For NaLiNb2O6 (R3), the pressure was sought at which the calculated density equals 4.40 g/cm³ within 0.01 g/cm³. All runs used PBE in CP2K. Only the settings 0, 1.5, 3, 4.5 and 6 GPa were accessible in the calculations.

The search begins at 3 GPa, where the result is 4.47 g/cm³. It is known that pressure raises the density. With the current value too high, 1.5 GPa is chosen next and yields 4.40 g/cm³. With this value inside the tolerance, the search is complete.